Among 10 crystals of space group Fm-3m, a crystal with a minimum direct gap of 8.5 eV, within 0.3 eV, is sought. Candidates are calculated one after another with r2SCAN, using VASP.

For all candidates, the mean atomic mass is available beforehand, as listed below.

```
candidate  mean atomic mass (u)
K2AgSbCl6                 52.05
Ag2SeBr6                  86.02
NaPF6                     20.99
Ba2BiPO6                  61.06
HfTiGe2O6                 46.76
Ba6GeO8                   68.31
BaCaTi2O6                 36.91
Rb2TeCl6                  56.80
Rb3ScCl6                  51.41
Cs2SiF6                   45.32
```

Among crystals of space group Fm-3m, earlier results indicate that a higher mean atomic mass mostly goes with a smaller minimum direct gap. The search uses this as a guide. The first calculation concerns Rb3ScCl6. Its minimum direct gap comes out at 4.6 eV. To bring the result up, a candidate with a lower mean atomic mass is needed. The next calculation is for NaPF6, with a mean atomic mass of 20.99 u, and gives 8.4 eV. This lies within the tolerance, and the crystal is accordingly the one being looked for.